Target: a shear modulus of 21.8 GPa, within 4.0 GPa, among 12 crystals that contain aluminium. Candidates were calculated one by one with MACE-MPA-0 in MACE.

Earlier calculations give the mean nearest-neighbour distance of each candidate:

| candidate | structure | mean nearest-neighbour distance (Å) |
|---|---|---|
| Al2GaInSbAs3 | Cm | 2.5207 |
| Al8Cu3Ru | C2 | 2.5154 |
| Al3B3AsP5 | Pmm2 | 2.1198 |
| La2AlRuO6 | Fm-3m | 2.0693 |
| TaAlN2 | P-3m1 | 2.0895 |
| Al12BiSb4AsP6 | Cm | 2.4465 |
| AlIn2Sb2N | P3m1 | 2.3954 |
| AlGa2As3 | Imm2 | 2.4766 |
| AlGa2BSb4 | Pm | 2.4963 |
| Hf3AlC2 | P6_3/mmc | 2.3844 |
| Sc2AlBiO6 | R32 | 1.9679 |
| AlGa2InSb4 | R3m | 2.7022 |

For crystals that contain aluminium, earlier results show that a larger mean nearest-neighbour distance mostly goes with a lower shear modulus. The choice of candidate follows this.

We began with Sc2AlBiO6, which gives 36.4 GPa. The result is above the target, so we moved to La2AlRuO6, whose mean nearest-neighbour distance is larger at 2.0693 Å. It gives 60.4 GPa. For La2AlRuO6 the value went the wrong way despite the rule of thumb, which shows that the mean nearest-neighbour distance does not decide everything. We carried on. As the value is above the target, Hf3AlC2 is chosen next for its larger mean nearest-neighbour distance of 2.3844 Å. It yields 117.3 GPa. The result for Hf3AlC2 moved away from the target, against the rule of thumb, so the mean nearest-neighbour distance is not all that counts. The search continues. Being above the target, this points to a larger mean nearest-neighbour distance, so we try AlGa2InSb4 at 2.7022 Å. It yields 22.9 GPa. This is the crystal sought, so the search ends here.